Locating a crystal with a chosen band gap among crystals that contain germanium

We searched 9 crystals that contain germanium for a band gap of 4.0 eV (within 0.2 eV). The band gap of each candidate was computed in turn with r2SCAN in the unnamed code.

The following table collects the mean nearest-neighbour distance for each candidate, as obtained in earlier calculations.

```
candidate   structure  mean nearest-neighbour distance (Å)
SiGe5N8          R-3m                               1.9037
GeO2           P6_322                               1.7290
Si3Ge5Sn2       I-4m2                               2.4675
NbGeSb         P4/nmm                               2.7580
BaPdSiGe2        I4mm                               2.7081
Si8Ge3Sn           Cm                               2.3826
ZrSi3Ge2C2       P3m1                               2.1105
Ge2SnC3          Imm2                               2.0049
Hf2SiGeO8       I-4m2                               1.7543
```

Among crystals that contain germanium, a larger mean nearest-neighbour distance has mostly gone together with a smaller band gap in earlier results. This trend guides which candidate we try next.

The search starts with SiGe5N8, which gives 2.7 eV. This is too low, so we turn to a crystal with a smaller mean nearest-neighbour distance: GeO2, whose mean nearest-neighbour distance is 1.7290 Å. It gives 4.1 eV. This is within the tolerance of the target value, so this crystal is the one we were looking for, found after two runs.